### Selecting crystals that contain aluminium by maximum zone-centre phonon frequency without LO shift

We calculate the maximum zone-centre phonon frequency without LO shift of 10 crystals that contain aluminium one after the other with MACE-MPA-0 in MACE 0.3.16, until a value lies within 20.00 cm⁻¹ of 776.24 cm⁻¹. The candidates and their mean nearest-neighbour distances, as obtained in earlier calculations, are as follows.

```
candidate,structure,mean nearest-neighbour distance (Å)
Al3NiPt4,P3m1,2.529
Al3Sb2AsP4,R3m,2.442
LuSc2AlO6,P-6m2,2.020
Al2GaSb3,P3m1,2.685
TaAl12,Im-3,2.752
AlInSe3,C2/m,2.577
HfAlCN,R3m,2.179
Mn3AlPt4,Im-3m,2.687
NbAl6W,Cmmm,2.645
NbAlSiGeO8,I-4m2,1.750
```

Earlier results show a trend for crystals that contain aluminium. Those whose mean nearest-neighbour distance is larger mostly have a lower maximum zone-centre phonon frequency without LO shift, and this guides the selection.

Candidate 1, HfAlCN, yields 645.47 cm⁻¹. Too low. Next is LuSc2AlO6, whose mean nearest-neighbour distance is smaller at 2.020 Å. Result: 762.54 cm⁻¹. This crystal meets the target of 776.24 cm⁻¹, and the search stops here.